For MoSe2 (single layer), the biaxial strain in its plane is sought at which the minimum direct gap comes to 1.38 eV, with a tolerance of 0.01 eV. Each run uses r2SCAN as implemented in VASP. The available runs are restricted to the settings 0, +0.75, +1.5 and +2.25 %.

A first calculation at 0 % gives 1.53 eV. Because the initial run was made at the extreme setting and its value was too high, the search could continue in one direction only. At +0.75 % the value is 1.45 eV.

From the last two runs, a linear estimate puts the target at approximately +1.41 %. The next run is therefore at +1.5 %, the nearest setting available, and gives 1.38 eV. This lies within the tolerance, and the search is complete after three runs.